Crystals of three elements: selection by formation energy

Among 11 crystals of three elements, one is sought whose formation energy equals -0.47 eV/atom within 0.09 eV/atom. Each candidate is calculated in turn with MACE-MPA-0 in MACE 0.3.16.

From earlier calculations, the mean nearest-neighbour distance is known for every candidate. The values are shown below.

```
candidate         mean nearest-neighbour distance (Å)
Ta3NbS10 (P4mm)                                2.3331
Ta6C2N (P312)                                  2.1755
TiNbRe2 (C2/m)                                 2.6923
Hg2TeSe (Amm2)                                 2.7866
Si9GeSn2 (P31m)                                2.4177
SiGeO4 (C2)                                    1.6580
Ta2AuPd (Pmmm)                                 2.7993
V2FeMo (Heusler)                               2.5818
CdTe4S (Pmn2_1)                                2.7010
HfGeO4 (P4/nbm)                                1.8731
Ta5SiC6 (P31m)                                 2.0326
```

The choice is guided by earlier results for crystals of three elements, in which a larger mean nearest-neighbour distance was mostly accompanied by a higher formation energy.

1. For the first candidate, Hg2TeSe, the calculated formation energy is -0.06 eV/atom.
2. This is too high, so the next candidate should have a smaller mean nearest-neighbour distance: V2FeMo, with 2.5818 Å. It gives -0.12 eV/atom.
3. The value exceeds the target. The next choice is Si9GeSn2, which has a smaller mean nearest-neighbour distance of 2.4177 Å, and the calculation gives 0.08 eV/atom.
4. Contrary to the rule of thumb, Si9GeSn2 gives a value further from the target. This shows that the mean nearest-neighbour distance does not decide the outcome alone, and the search goes on. Since the result is above the target, a crystal with a smaller mean nearest-neighbour distance is chosen next. This is Ta6C2N, whose mean nearest-neighbour distance is 2.1755 Å, and its result is -0.68 eV/atom.
5. A linear estimate from the last two results suggests a mean nearest-neighbour distance of roughly 2.2424 Å. The closest remaining candidate is Ta3NbS10 (2.3331 Å), which yields -0.49 eV/atom.

This is close enough to the target of -0.47 eV/atom, and the search among the crystals ends here.